This section searches 12 crystals that contain selenium for one with a formation energy of -0.7358 eV/atom, within 0.0200 eV/atom, calculating one candidate at a time with PET-OMAD-S in UPET.

For each candidate, the table gives the known mean atomic mass.

```
candidate	structure	mean atomic mass (u)
InAgTeSe	P1	107.3
Sn4SeS7	R3m	64.9
Cd4TeSeS2	Pm	90.0
Cd5Te2Se3	R3m	105.4
ZnCd4HgTe4Se2	P3m1	115.3
Zn5TeSe2S2	Imm2	67.7
Be7HgTe2Se6	Amm2	62.0
MgCdHgSe3	P3m1	95.7
NaLi7Se4	P-43m	32.3
Zn5CdTe2Se3S	Cm	80.3
Mg2Zn2CdSe5	I-4m2	68.7
TiWSeS	P3m1	85.7
```

Among crystals that contain selenium, a higher mean atomic mass has mostly gone with a higher formation energy in earlier results, and the search uses this as a guide.

First comes Zn5CdTe2Se3S, whose formation energy comes out as -0.5637 eV/atom.

This is too high, so a crystal with a lower mean atomic mass comes next: Be7HgTe2Se6, whose mean atomic mass is 62.0 u. It gives -0.5864 eV/atom.

The next candidate, NaLi7Se4, has a lower mean atomic mass (32.3 u), as the last result was too high. It gives -1.2069 eV/atom.

Search outcome: the results so far and the rule guiding the search indicate that the wanted crystal should have a mean atomic mass between 32.3 u and 62.0 u. None of the untried candidates falls in that range. The closest value found was that of Be7HgTe2Se6, at -0.5864 eV/atom, after three runs.